The task: find one of 14 crystals of space group P3m1 whose elastic constant C11 is 50.74 GPa, within 9.00 GPa. We calculate candidates one by one with PBE in VASP 6.6.1. Earlier calculations give the volume per atom of each candidate. The table lists them.

\begin{tabular}{lr}
\hline
candidate & volume per atom (Å³) \\
\hline
Zn3HgSeS3 & 22.63 \\
Al2GaN3 & 11.02 \\
MgCd2SeS2 & 26.29 \\
Zn2CdSe3 & 25.64 \\
B3SbAsP & 14.67 \\
TiHgN2 & 14.70 \\
Mg2Hg2SeS3 & 25.89 \\
AlB2SbP2 & 17.02 \\
Cd2AsI & 35.99 \\
Zn2CdHg3S6 & 24.47 \\
Hg4TeSe2S & 31.34 \\
Al2In4As3P3 & 25.92 \\
MgCd3SeS3 & 26.27 \\
Zn5CdSe2S4 & 22.24 \\
\hline
\end{tabular}

We draw on earlier results for crystals of space group P3m1. In these, a larger volume per atom mostly means a lower elastic constant C11. That steers the choice. Candidate one is MgCd2SeS2. The calculation gives 78.81 GPa. Above the target. Next comes Hg4TeSe2S, with a larger volume per atom of 31.34 Å³. It gives 58.42 GPa. This is the crystal we are looking for, so the search ends.